## Locating a crystal with a given density among crystals that contain tin

A density of 11.8 g/cm³ is wanted, within 0.2 g/cm³. The candidates are 9 crystals that contain tin. Each is calculated in turn, with PBEsol in the unnamed plane-wave code.

Known values of mean atomic mass are given for all candidates in the following table.

| candidate | structure | mean atomic mass (u) |
|---|---|---|
| Sn6SbAs3 | R-3m | 105.88 |
| Mg2GeSnP4 | I-4 | 45.48 |
| SnPb5O8 | P4_22_12 | 91.62 |
| InAu4Sn2Sb | I4/mmm | 157.73 |
| AuSnAs | C2 | 130.20 |
| Cu2ZnSnS4 | P-42c | 54.93 |
| In4SiSnO10 | Amm2 | 47.88 |
| ZrSn3Se8 | R-3m | 89.93 |
| FeRu2Sn | Heusler | 94.17 |

Earlier results for crystals that contain tin show that those with a higher mean atomic mass mostly have a higher density. This is used to guide the choice.

1. First, SnPb5O8 is calculated. The result is 8.4 g/cm³.
2. This is too low. So a crystal with a higher mean atomic mass is taken next: AuSnAs, with 130.20 u. It gives 8.9 g/cm³.
3. Too low a value is found. Next comes InAu4Sn2Sb, whose mean atomic mass is higher, at 157.73 u. The result is 11.7 g/cm³.

With this crystal, the search is complete after three runs.